Tuning the bulk modulus of BAs (zinc blende) by biaxial strain in the (001) plane

This page records a search for the biaxial strain in the (001) plane that brings the bulk modulus of BAs (zinc blende) to 117 GPa (tolerance 1 GPa), using PBEsol as implemented in Quantum ESPRESSO. The setting may take the values 0, +1, +2 and +3 % and no others.

The value obtained at 0 %, the starting point, is 141 GPa. With the first run at the outermost setting and its value too high, only settings on the opposite side are left to consider. The next run, at +1 %, gives 133 GPa. A linear estimate from the last two results places the target near +3.0 %, so the next run is made at +3 %, yielding 117 GPa. This value meets the target within the tolerance, and the search is therefore complete.

For reference, the runs are summarised below in the order of their execution.

| strain (%) | bulk modulus (GPa) |
|---|---|
| 0 | 141 |
| 1 | 133 |
| 3 | 117 |